Goal of this workflow: a volume per atom of 13.37 Å³ (within 0.01 Å³) for ScFeBi2O6 (R3), reached by adjusting the biaxial strain in the (0001) plane. Each run is a CHGNet 0.3.0 calculation in the chgnet package. You can choose from -1, -0.5, 0, +0.5 and +1 %. Other settings cannot be run.

We start at 0 % and get 13.44 Å³.

Running −0.5 % next gives 13.37 Å³. This setting was chosen because the value was too high and stretching a crystal usually gives it more volume.

Since the value is within the tolerance, the workflow stops at this point.